## Finding the strain along [0001] under uniaxial stress that gives Ga3AlN4 (P3m1) a chosen transverse strain

At what strain along [0001] under uniaxial stress does the transverse strain of Ga3AlN4 (P3m1) come to −0.146 %, within 0.030 %? I answered this with r2SCAN calculations in VASP 6.6.1. It should be said that runs could only be carried out at -1.6, -0.8, +0.8 and +1.6 %, and no intermediate settings were considered.

The search began with a run at −1.6 %, giving 0.326 %.

It is known that a crystal that is stretched in one direction usually shrinks across it. As the result up to this point was too high, this pointed towards +0.8 %, which gave −0.148 %. The run at +0.8 % gives −0.148 %, close enough to −0.146 %, and the search stopped here after two runs.